Search of crystals that contain phosphorus for a crystal of given effective hole mass

Which of 10 crystals that contain phosphorus has an effective hole mass of 0.32 mₑ, within 0.01 mₑ? I calculate the effective hole mass one candidate at a time with MS2 in GPAW. I used structures that had already been relaxed with r2SCAN. For each candidate, the minimum direct gap is already known from earlier calculations:

| candidate | structure | minimum direct gap (eV) |
|---|---|---|
| AlB2SbP2 | P3m1 | 1.204 |
| Al8AsP7 | Cm | 1.928 |
| AlTlAsP | R3m | 0.490 |
| AlPO4 | I-4 | 6.277 |
| B2PN | P-4m2 | 1.753 |
| GaB2SbP2 | P3m1 | 1.055 |
| Al2SbP | P3m1 | 0.848 |
| AlGa3P4 | Cm | 2.228 |
| Al4AsP3 | Pm | 2.201 |
| GaBP2 | P3m1 | 1.602 |

Earlier results for crystals that contain phosphorus show that those with a larger minimum direct gap mostly have a larger effective hole mass. I use this to guide the choice. The search begins with Al4AsP3, with an effective hole mass of 0.43 mₑ. That is too high, so I turn to a crystal with a smaller minimum direct gap: Al8AsP7, at 1.928 eV. It gives 0.37 mₑ. Above the target, so the next candidate should have a smaller minimum direct gap. B2PN, at 1.753 eV, gives 0.36 mₑ. Too high. I pick GaBP2, with a smaller minimum direct gap of 1.602 eV, and get 0.33 mₑ. This crystal meets the target, which ends the search after four runs.